The search covers 13 films that contain antimony, looking for one with a minimum direct gap of 0.51 eV, within 0.06 eV. Each candidate is calculated separately with PBE in Quantum ESPRESSO. Each candidate's mean nearest-neighbour distance has been calculated before. The values are as follows.

```
candidate,crystal structure,film,mean nearest-neighbour distance (Å)
SrSb2O6(11-20),P-31m,8.0 Å,2.0230
PbSbBrO2(100),I4mm,7.9 Å,2.3420
CdSb(001),Pbca,4.4 Å,2.7751
Ga3SbAsP(11-20),P3m1,4.1 Å,2.4199
InSb(110),zinc blende,7.0 Å,2.8693
Ga5BiSb4(11-20),R3m,8.9 Å,2.6926
PbSb2O6(11-20),P-31m,10.8 Å,2.0362
GaAgSbCl(11-20),R3m,6.5 Å,2.5180
Ga2SbP(110),–,"9 Å, P at the surface",2.4880
La2AgIrSb2(11-20),R3m,4.7 Å,2.7718
AlInSbP(11-20),P3m1,8.5 Å,2.5133
BiSb(010),P2_1/m,6.7 Å,2.8845
Ga2SbAs(110),–,"9 Å, As at the surface",2.5627
```

The search is guided by earlier results for films that contain antimony, in which a larger mean nearest-neighbour distance usually came with a smaller minimum direct gap.

The first candidate is SrSb2O6(11-20), with a minimum direct gap of 1.89 eV. That is too high, so the next candidate should have a larger mean nearest-neighbour distance: Ga5BiSb4(11-20), at 2.6926 Å. It gives 0.65 eV. A straight line through the last two results puts the target at a mean nearest-neighbour distance of about 2.7682 Å. Of the crystals left, La2AgIrSb2(11-20) comes nearest, at 2.7718 Å, and gives 0.62 eV. The result lies above the target. We move to a crystal with a larger mean nearest-neighbour distance, CdSb(001) (2.7751 Å), and get 1.16 eV. The result for CdSb(001) moved away from the target, against the rule of thumb, so mean nearest-neighbour distance is not all that counts. The search continues. Since the result is too high, the search turns to BiSb(010), whose mean nearest-neighbour distance is larger at 2.8845 Å. Its result is 0.54 eV. This crystal meets the target, and the search stops here.